The task is to determine the pressure that brings the melting point of CsI (CsCl type) to 1529.5 K, allowing a deviation of 80.0 K. Each run is an r2SCAN calculation in VASP 6.6.1. Melting was simulated with a machine-learned potential, and the result corrected to r2SCAN. Consider only 0, 1.5, 3 and 4.5 GPa, since runs at any other setting are not possible here.

We begin at 4.5 GPa and obtain 2095.7 K. At the outermost setting the value is too high. The remaining candidates all lie on one side, and the next is 3 GPa. This run gives 1775.2 K.

From the last two runs, a linear estimate gives 1.9 GPa. The run at the nearest setting, 1.5 GPa, yields 1389.3 K. No available setting meets the tolerance. The target 1529.5 K falls between the results for 1.5 GPa and 3 GPa, which are adjacent settings. The closest result is 1389.3 K, at 1.5 GPa. A straight line between the two results gives about 2.0 GPa for the target.